Here's a search through 8 crystals that contain iodine for an electronic permittivity of 3.74 (tolerance 0.08). Each electronic permittivity is an LDA calculation in the unnamed code, done one candidate at a time.

Earlier calculations give the following band gap for the candidates:

```
candidate  structure  band gap (eV)
La2I3F3         Amm2          1.901
Ba4I5Cl3          Pm          3.330
Sr4ICl7           Pm          4.040
Pb4ICl7           Pm          2.936
Ba4I7Cl           Pm          2.882
Ba4ICl7           Pm          3.891
BaI2            Pnma          2.930
La2I3Br3        Amm2          1.661
```

Earlier results for crystals that contain iodine show that a larger band gap mostly goes with a lower electronic permittivity, so that's a useful guide for picking the next candidate.

1. The first candidate is La2I3Br3, and its electronic permittivity comes out at 5.60.
2. Too high. Moving to a larger band gap, the next candidate is Ba4ICl7 (3.891 eV), which gives 3.71.

It's within the tolerance, so this is the one. Total: two runs.